Question: which of 13 crystals that contain zirconium has a band gap of 5.282 eV, within 0.200 eV? We calculate the band gap with r2SCAN in VASP 6.6.1, one candidate at a time. The crystal structures were relaxed beforehand with PBE, a different method from the one used here. Known beforehand, the mean atomic mass of the candidates:

```json
[
  {"candidate": "ZrHf2TiO8 (C222)", "mean atomic mass (u)": 52},
  {"candidate": "Zr2NbN3 (Immm)", "mean atomic mass (u)": 53},
  {"candidate": "Rb2Zr2O5 (P4/mmm)", "mean atomic mass (u)": 48},
  {"candidate": "SrZrHfPbO6 (Pm)", "mean atomic mass (u)": 66},
  {"candidate": "ZrHfTaNb2N5 (Imm2)", "mean atomic mass (u)": 71},
  {"candidate": "ZrSnPb2O6 (Amm2)", "mean atomic mass (u)": 72},
  {"candidate": "ZrAlNi (P-62m)", "mean atomic mass (u)": 59},
  {"candidate": "ZrTi3N4 (R-3m)", "mean atomic mass (u)": 36},
  {"candidate": "SrCaZr2O6 (I-42m)", "mean atomic mass (u)": 41},
  {"candidate": "MgZrO3 (R3c)", "mean atomic mass (u)": 33},
  {"candidate": "ZrHfRe2Si2 (Pm)", "mean atomic mass (u)": 116},
  {"candidate": "Zr7Nb2 (P-6m2)", "mean atomic mass (u)": 92},
  {"candidate": "ZrHfGe2O8 (Cm)", "mean atomic mass (u)": 45}
]
```

Earlier results on crystals that contain zirconium link the two properties. Where the mean atomic mass is higher, the band gap is mostly smaller, and this guides which candidate to try. We start with ZrHfRe2Si2, which gives 0.000 eV. Too low. So next a crystal with a lower mean atomic mass: Zr2NbN3, whose mean atomic mass is 53 u. It gives 0.000 eV. Since that is too low, we pick a crystal with a lower mean atomic mass, namely MgZrO3 at 33 u. It gives 5.259 eV. This is the crystal that was sought, with a value matching 5.282 eV.